We want to find the share of N replaced by P at which Al2GaInN4 (Pm) has a lattice parameter b of 3.35 Å, within 0.04 Å. The runs are done with MACE-MPA-0 in MACE. Keep in mind that calculations are available only at 0, 25, 50, 75 and 100 %, so the answer has to be one of these settings.

Starting at 100 %, we find 3.98 Å.

Result of the first run, at an extreme setting: too high. Settings on one side are therefore excluded, and 75 % is run next. It gives 3.82 Å.

Fitting a straight line to the last two results suggests 2 %. Rounding to the nearest available setting, we run 0 % and get 3.24 Å.

A linear estimate from the last two points puts the target near 14 %. We take the closest setting, 25 %, and obtain 3.35 Å.

This is within the tolerance, so the search stops here.